### Adjustment of pressure for a prescribed volume per atom of ZrAl3 (I4/mmm)

For ZrAl3 (I4/mmm), the pressure is to be found at which the volume per atom equals 15.447 Å³ to within 0.090 Å³. The question is answered by calculations with r2SCAN, using VASP. No settings other than 0, 5, 10 and 15 GPa were considered in the calculations.

The first run, at 0 GPa, gives 17.198 Å³. The next run used 10 GPa, which gave 15.914 Å³. This setting was chosen on the side indicated by physics, since pressure lowers the volume per atom and the preceding value was too high. By a linear estimate from the last two runs, the target lies at about 13.6 GPa. The run is made at the nearest available setting, 15 GPa, and gives 15.416 Å³. The deviation from the target is within the tolerance. The search was therefore closed.